Using VASP 6.6.1 at the HSE06 level, we searched for the biaxial strain in its plane giving GeSnSe2S2 (single layer) a band gap of 1.04 eV, within 0.01 eV. The geometries used here come from an earlier relaxation with PBEsol. We can carry out calculations at -2.4, -1.2, 0, +1.2 and +2.4 %, and at no other settings.

Starting at 0 %, we obtain 0.99 eV. That is too low, and one run does not show which way to go, so we tried -2.4 % next, which gives 0.87 eV.

The last two points, joined by a straight line, meet the target at about +1.0 %. We used +1.2 %, the nearest setting, which gives 1.03 eV. That falls within the tolerance, which ends the search after three runs.